**Determination of the share of F replaced by H at which NaF (rock salt) attains a prescribed mean nearest-neighbour distance**

For NaF (rock salt), the share of F replaced by H is sought at which the mean nearest-neighbour distance amounts to 2.3953 Å, with a tolerance of 0.0040 Å. Calculations with PBEsol in Quantum ESPRESSO serve to find it. The settings open to calculation are restricted to 0, 25, 50, 75 and 100 %.

At 75 %, the first run yields 2.3728 Å. The result lies below the target, and one run does not indicate the direction of change. A second run is therefore made at 100 %, giving 2.3961 Å. At 100 %, a value of 2.3961 Å is obtained, which meets the target. In all, two runs were required. The setting at which exactly 2.3953 Å would be reached is estimated by interpolation between the runs as about 99.1 %.